Matching a target minimum direct gap within a set of crystals of space group I-42m

We searched 11 crystals of space group I-42m for a minimum direct gap of 0.90 eV (within 0.10 eV). The minimum direct gap of each candidate was computed in turn with PBE+D3(BJ) in GPAW 26.7.0. We used structures that had previously been relaxed with PBEsol. The table below gives the mean atomic mass of each candidate, which is known beforehand.

| candidate | mean atomic mass (u) |
|---|---|
| MgZn3Se4 | 67 |
| AlGa3P4 | 45 |
| Ga3InP4 | 56 |
| Na2CdSnS4 | 51 |
| Li2CdSnSe4 | 70 |
| KNa2AsO4 | 28 |
| MgZn3O4 | 36 |
| Zn2GaCuS4 | 49 |
| Zn2InAgSe4 | 84 |
| MgZn3Te4 | 91 |
| KLi2AsO4 | 24 |

Earlier results for crystals of space group I-42m show that those with a higher mean atomic mass mostly have a smaller minimum direct gap, and we use this to guide the choice among them.

1. Calculating Ga3InP4 first, we find a minimum direct gap of 1.48 eV.
2. This is too high, so we turn to a crystal with a higher mean atomic mass: Li2CdSnSe4, whose mean atomic mass is 70 u. It gives 1.31 eV.
3. To bring the result down, we pick a crystal with a higher mean atomic mass, namely Zn2InAgSe4 (84 u), and obtain 0.50 eV.

In short, the search comes up empty. Judging by the results so far and the rule we followed, the wanted crystal should have a mean atomic mass between 70 u and 84 u, but the candidates not yet computed all lie outside this range. The closest value we obtained was 0.50 eV, for Zn2InAgSe4.